At which strain along [0001] under uniaxial stress does the density of La2O3 (P-3m1) reach 6.80 g/cm³, within 0.01 g/cm³? Calculations with PBEsol in Quantum ESPRESSO answer this question. For this search, the permitted settings are -3.6, -2.4, -1.2 and 0 % and no others.

Starting at 0 %, the calculation yields 6.76 g/cm³.

It is known that stretching a crystal usually lowers its density. As the current value is too low, the next setting is -1.2 %, and it gives 6.80 g/cm³.

Since the result falls within the tolerance of the target, the search ends.